**Determination of the strain along [001] under uniaxial stress that yields a prescribed transverse strain in BeGeP2 (I-42d)**

The aim is a transverse strain of 0.9 % for BeGeP2 (I-42d), with a tolerance of 0.1 %. The required strain along [001] under uniaxial stress is located by a series of PBEsol calculations in GPAW. The settings considered here are restricted to -3, -1.5, +1.5 and +3 %.

A first calculation at +3 % gives -0.8 %. It is known that a crystal that is stretched in one direction usually shrinks across it. With the current value too low, the calculation was therefore repeated at -1.5 %, which yielded 0.4 %. A linear estimate from the last two runs places the target near -3.4 %. The closest setting available is -3 %, and it yields 0.9 %. With this value, the target of 0.9 % is met within the tolerance, so the search was ended after three runs.